The share of Rh replaced by Cu at which the density of Rh (fcc) reaches 11.8 g/cm³, within 0.2 g/cm³, is sought by calculations with PBE in GPAW 26.7.0. Runs are possible only at the following settings: 0, 25, 50 and 75 %.

The search is started at 50 %, where 10.4 g/cm³ is obtained. A second run at 0 % is needed, because the first value is too low and one run gives no direction. It yields 12.1 g/cm³.

The target lies between the results at 0 % and 50 %, so 25 % is run next. It gives 11.2 g/cm³. Neither 0 % nor 25 % gives a result within the tolerance, although the target of 11.8 g/cm³ lies between them and no setting exists between the two. The best of them is 0 %, at 12.1 g/cm³. A straight line between their results meets 11.8 g/cm³ at about 8 %.

The table below lists every run described above, in the order performed.

```
share replaced (%)  density (g/cm³)
50                             10.4
0                              12.1
25                             11.2
```